One candidate at a time, the effective hole mass is calculated with GLLB-SC in GPAW until one of 14 crystals that contain silicon gives 1.86 mₑ within 0.06 mₑ. Geometries come from an earlier relaxation with PBE. Known band gap per candidate, taken from previous calculations:

| candidate | structure | band gap (eV) |
|---|---|---|
| SiC5N8 | I-4 | 1.8 |
| SiGeSn2C4 | P3m1 | 2.2 |
| Si3GeO8 | P2/m | 5.9 |
| SiGeSnN4 | P2_1/m | 3.0 |
| SiSnC2 | P6_3mc | 2.1 |
| Zr2SiGeO8 | I-4 | 6.9 |
| HfSi5C6 | P3m1 | 1.9 |
| Si4SnC5 | Cm | 2.1 |
| Si3GeC2 | C222_1 | 0.9 |
| SiSnC2 | R3m | 1.9 |
| ZrSi5C6 | P3m1 | 1.6 |
| ZrHf2SiO8 | Cm | 6.5 |
| MgZn3Si4N8 | P1 | 5.1 |
| SiGe | C2/m | 0.9 |

The choice of candidate relies on earlier results for crystals that contain silicon, in which a larger band gap mostly came with a larger effective hole mass.

1. Run 1: SiGeSn2C4. Result 0.38 mₑ.
2. A larger band gap should raise the result. Candidate Si3GeO8 (5.9 eV) gives 1.47 mₑ.
3. Since the value is below the target, Zr2SiGeO8 follows, with its larger band gap of 6.9 eV. It gives 1.86 mₑ.

The target was 1.86 mₑ, and this crystal meets it. Search stopped after three runs.